The target is a minimum direct gap of 1.304 eV for ScInCdO4 (R3m), within 0.008 eV. We calculate with RPBE in SIESTA 5.4.2 to locate the strain along [0001] under uniaxial stress that gives it. We take the crystal structures as relaxed with PBE and do not relax them again. Runs are available at -1.5, 0, +1.5 and +3 % and at no other setting.

Our first run uses +3 % and returns 1.244 eV. Because the first run sits at an extreme setting and falls short of the target, every remaining candidate lies on one side of it. The next run uses 0 % and yields 1.357 eV. From the last two runs, a linear estimate puts the target at about +1.4 %. The run at +1.5 %, the nearest available setting, returns 1.300 eV. The value is close enough to the target, so the search concludes after three runs.